The task is to find, among 12 crystals that contain gallium, a crystal whose band gap is 3.0 eV within 0.1 eV. Each candidate is calculated in turn with LAK, using VASP. All calculations start from structures that had been relaxed with PBE. For all candidates, the mean atomic mass is known in advance:

| candidate | mean atomic mass (u) |
|---|---|
| GaMo3 (Pm-3n) | 89 |
| Sc2AlGaN4 (Pm) | 30 |
| Sc2Ga2InN5 (R-3m) | 41 |
| Al2GaSb3 (P3m1) | 81 |
| Sc3GaN4 (I4/mmm) | 33 |
| AlGaIn2S6 (R3) | 52 |
| Al5GaN6 (Cm) | 24 |
| NaGaP2S7 (C2) | 34 |
| Ga2In3AsP4 (R3m) | 68 |
| EuGa4 (I4/mmm) | 86 |
| Ga2BAs3 (P3m1) | 63 |
| AlGa2N3 (P3m1) | 35 |

Earlier results hold a useful trend for crystals that contain gallium. Their band gaps mostly fall as their mean atomic masses rise, so a higher mean atomic mass points to a smaller band gap, and this guides the choice.

Starting with Ga2In3AsP4, the band gap comes out as 1.1 eV.

Below the target: the next choice is AlGa2N3, with a lower mean atomic mass of 35 u, giving 3.0 eV.

This crystal is the one sought, and the search ends.